**Matching a desired maximum zone-centre phonon frequency without LO shift within crystals of space group P6/mmm**

Which of 10 crystals of space group P6/mmm has a maximum zone-centre phonon frequency without LO shift of 164.74 cm⁻¹, within 30.00 cm⁻¹? Candidates are calculated one at a time with PET-MAD-S 1.6 in UPET 0.3.1. The volume per atom of each candidate is known from earlier calculations. The values are listed below.

<table>
<tr><th>candidate</th><th>volume per atom (Å³)</th></tr>
<tr><td>LaB2</td><td>13.7</td></tr>
<tr><td>Nb</td><td>18.5</td></tr>
<tr><td>LuRu3Si2</td><td>15.5</td></tr>
<tr><td>TaB2</td><td>9.1</td></tr>
<tr><td>Nb4Al3</td><td>16.7</td></tr>
<tr><td>SrW6O18</td><td>14.4</td></tr>
<tr><td>LaAg3Si2</td><td>19.7</td></tr>
<tr><td>Zr</td><td>23.2</td></tr>
<tr><td>WO3</td><td>14.9</td></tr>
<tr><td>YH2Cl</td><td>16.9</td></tr>
</table>

Earlier results are available for crystals of space group P6/mmm. They show that the maximum zone-centre phonon frequency without LO shift mostly falls as the volume per atom rises, so a larger volume per atom points to a lower maximum zone-centre phonon frequency without LO shift. This guides the selection.

For LaAg3Si2, the first candidate, the maximum zone-centre phonon frequency without LO shift is 253.41 cm⁻¹. Since the value is too high, Zr is taken next for its larger volume per atom of 23.2 Å³. The result is 154.62 cm⁻¹. The crystal therefore meets the target. No further candidates were examined.